Determination of the pressure that gives HfTaNb2N4 (P2/m) a specified lattice parameter c

The question considered here is the pressure at which HfTaNb2N4 (P2/m) attains a lattice parameter c of 5.4134 Å, with a tolerance of 0.0030 Å. Calculations with r2SCAN, carried out in VASP, are used to answer it. Calculations are available only at 0, 2.5, 5, 7.5 and 10 GPa.

A first calculation at 0 GPa yields 5.4441 Å. Pressure usually shortens the lattice parameters, as is known. As the value so far is too high, the search continues with 5 GPa, which produces 5.4125 Å. With this result inside the tolerance, the search is complete after two runs. By interpolation between the runs, the exact target of 5.4134 Å would correspond to about 4.86 GPa.